The question is which of 9 crystals of space group P3m1 that contain carbon comes within 0.0100 Å of a mean nearest-neighbour distance of 1.9923 Å. Calculations with PBEsol in VASP check one candidate at a time. The mean atomic mass of each candidate, known beforehand, appears below.

| candidate | mean atomic mass (u) |
|---|---|
| Ta3Nb5C8 | 69 |
| HfNb5CN5 | 60 |
| TiCr3Al2C2 | 35 |
| Ti2Sn2Pb3C3 | 99 |
| Hf2WSiC4 | 77 |
| TiMoCN | 42 |
| TaSi3SnC3 | 52 |
| Si5GeSnC5 | 33 |
| Si5SnPbC5 | 44 |

Earlier results for crystals of space group P3m1 that contain carbon show a trend: the mean atomic masses and mean nearest-neighbour distances mostly rise together. This trend steers the choice of the next candidate.

1. The candidate Si5SnPbC5 goes first and gives 1.9726 Å.
2. The result stays under the target. The next candidate, TaSi3SnC3, has a higher mean atomic mass (52 u) and gives 1.9961 Å.

This crystal meets the target of 1.9923 Å. The search ends after two runs.